**Search over pressure for a chosen lattice parameter a in TaSbO5 (I4mm)**

Search over the pressure for TaSbO5 (I4mm), target lattice parameter a 5.3280 Å, tolerance 0.0020 Å. Method PBE, program CP2K. The calculations can be done at 0, 2.5, 5 and 7.5 GPa and at no other settings.

At 0 GPa the first run gives 5.3564 Å. Value too high at this point. Because pressure usually shortens the lattice parameters, the correction points toward 2.5 GPa. Run at 2.5 GPa: 5.3403 Å.

From a linear estimate through the last two points, the target lies at about 4.4 GPa. The nearest setting available is 5 GPa, which gives 5.3275 Å. That meets the target 5.3280 Å within tolerance. Search stopped after three runs.